The thickness of a film with (11-20) faces at which the surface energy of ScAlN2 (R3m) reaches 1.742 J/m², within 0.008 J/m², is sought by calculations with LDA in VASP 6.6.1. No settings other than 4.8, 6.5, 8.1 and 9.7 Å were considered in the runs.

At 4.8 Å, the first run yields 1.882 J/m². Since the value at the extreme setting was already too high, the search is limited to the settings on one side. 6.5 Å is tried next and gives 1.737 J/m². This result lies within the tolerance, so no further runs are made.